Which pressure gives MgO (rock salt) a bulk modulus of 175.5 GPa, to within 0.9 GPa? PBEsol runs in Quantum ESPRESSO settle this. Only the settings 0, 1.5, 3 and 4.5 GPa are available for runs.

First run: 0 GPa, giving 157.5 GPa. An extreme setting was tried first, and its value is too low. The search therefore moves to the remaining side, starting with 3 GPa, which yields 169.8 GPa.

A straight line through the last two runs reaches the target at about 4.4 GPa. The nearest available setting is 4.5 GPa, which gives 175.8 GPa. This matches the target of 175.5 GPa within the tolerance, so the search ends after three runs.